How to tune the electron affinity of AlN (wurtzite) through the thickness of a film with (10-10) faces

Here we search for the thickness of a film with (10-10) faces that gives AlN (wurtzite) an electron affinity of 3.036 eV, to within 0.009 eV. The calculations are done with PBE, using CP2K 2026.2. It helps to know from the start that runs are possible only at 5.4, 8.1, 10.8 and 13.6 Å and at no setting in between.

To start, we run the calculation at 8.1 Å. It gives 3.190 eV. The value is above the target. With only one result, we do not yet know which direction lowers it, so we try 5.4 Å next and get 3.223 eV.

That step moved us away from the target. So we turn around and try 10.8 Å, on the other side, which gives 3.103 eV. The value moved toward the target without reaching it. The next run goes further, to 13.6 Å, and gives 3.041 eV. This is close enough to the target of 3.036 eV, so the search ends after four runs.